Adjusting the biaxial strain in the (0001) plane until SiH (P-3m1) has the wanted minimum direct gap

You want to know what biaxial strain in the (0001) plane brings the minimum direct gap of SiH (P-3m1) to 3.48 eV, give or take 0.01 eV. I find out with G0W0@PBE in ABINIT. Before these calculations, r2SCAN+D3(BJ) serves to relax the crystal structures. The available runs cover -3, -2, -1 and 0 %, with nothing in between.

The first result, at 0 %, is 3.23 eV. A value below the target came from the very first run, which used an extreme setting. Only the settings on the opposite side are left, and -1 % is tried next, giving 3.32 eV. Going by a straight line through the last two points, the target lies at about -2.8 %. So I take -3 %, the nearest setting, which gives 3.48 eV. So -3 % does it, with 3.48 eV, after three runs.